Which of 8 crystals of two elements comes to a density of 5.997 g/cm³, within 0.200 g/cm³, was determined through successive PBE+D3(BJ) calculations in ABINIT 10.8.3, one candidate per run. The following table lists the candidates with their previously known mean atomic masses.

| candidate | structure | mean atomic mass (u) |
|---|---|---|
| NbTe | WC type | 110.25 |
| TiTe2 | CdI2 type | 101.02 |
| LiO | P4/mmm | 11.47 |
| TiSi | Cmmm | 37.98 |
| LaN | P4/nmm | 76.46 |
| PtSn | NiAs type | 156.90 |
| SnSe2 | CdI2 type | 92.22 |
| BiO | R3m | 112.49 |

The choice was guided by earlier results for crystals of two elements, in which a higher mean atomic mass usually accompanied a higher density. A calculation for TiTe2, the first candidate, yields 6.617 g/cm³. The value being too high, the search turns to SnSe2, which has a lower mean atomic mass (92.22 u). Its calculated value is 5.917 g/cm³. This crystal is therefore the one that was sought, and the search ended there.